## Finding the strain along [010] under uniaxial stress at which Hf3NbO8 (Cmmm) reaches a target volume per atom

The question here is at which strain along [010] under uniaxial stress the volume per atom of Hf3NbO8 (Cmmm) reaches 10.76 Å³, within 0.01 Å³. Calculations with r2SCAN in the unnamed plane-wave code are used to answer it. Within this work, runs are possible at 0, +1.5, +3 and +4.5 % and at no other settings.

The first run, at +4.5 %, gives 10.96 Å³. It is known that stretching a crystal usually gives it more volume. With the present value too high, the next run therefore uses +3 %, which yields 10.86 Å³.

A straight line through the last two runs reaches the target at about +1.5 %. The nearest available setting is +1.5 %, and it gives 10.76 Å³. This is within the tolerance, so the search ends here.